Here the question is at which pressure the lattice parameter c of GaInS2 (P-6m2) comes to 15.8751 Å (within 0.0200 Å). Calculations with PET-MAD-S 1.6+D3(BJ) in UPET provide the answer. Runs are available at 0, 0.5, 1, 1.5 and 2 GPa and at no other settings.

Beginning at 0.5 GPa, we find 15.7358 Å. The value so far is too low. Since pressure usually shortens the lattice parameters, the next run moved to 0 GPa, which gave 15.8826 Å. This is close enough to 15.8751 Å to satisfy the tolerance, and the search stops at this point.